# Strain along [001] under uniaxial stress and the density of Ga4Bi2SbP (I-42m)

This section determines, by PBE calculations in GPAW 26.7.0, the strain along [001] under uniaxial stress for which the density of Ga4Bi2SbP (I-42m) is 6.003 g/cm³, within 0.005 g/cm³. No settings other than 0, +1.5, +3 and +4.5 % are accessible to calculation.

The first run, at +1.5 %, gives 6.038 g/cm³. At this stage the result was too high. It is known that stretching a crystal usually lowers its density. Accordingly, the search moved to +4.5 %, where the calculated value was 5.965 g/cm³. The straight line through the two most recent points crosses the target at about +2.9 %. A run at +3 %, the nearest available setting, gives 6.002 g/cm³. This satisfies the tolerance. In total the search comprised three runs.

All calculations described above are summarized below in chronological order.

| strain (%) | density (g/cm³) |
|---|---|
| 1.5 | 6.038 |
| 4.5 | 5.965 |
| 3 | 6.002 |